### Finding the biaxial strain in its plane that gives Al2SeS (single layer) a desired film height

At which biaxial strain in its plane does the film height of Al2SeS (single layer) come to 4.91 Å, within 0.01 Å? We settle this by calculations with PBEsol in the unnamed plane-wave code. Calculations are available only at the following settings: 0, +1.5, +3 and +6 %.

At 0 %, the first run gives 5.02 Å.

Starting at the limit of the range, the first run gave too high a value. The remaining settings all lie on one side of it. Of these, +3 % comes next. Its run gives 4.91 Å.

Since this agrees with 4.91 Å within the tolerance, the search is complete after two runs.